For V (bcc), the pressure is sought at which the lattice parameter a comes to 2.9850 Å, with a tolerance of 0.0020 Å. The runs are PET-MAD-S 1.6 calculations performed in UPET. Runs can be performed at 0, 1.5, 3 and 6 GPa and at no other settings.

The initial run is made at 0 GPa and yields 2.9979 Å. The current value is too high. It is known that pressure usually shortens the lattice parameters. The search therefore moves to 3 GPa, which yields 2.9735 Å.

The straight line through the two most recent results meets the target at roughly 1.6 GPa. At 1.5 GPa, the nearest setting that can be used, the calculation gives 2.9855 Å. The target, 2.9850 Å, is thus reached within the tolerance after three runs.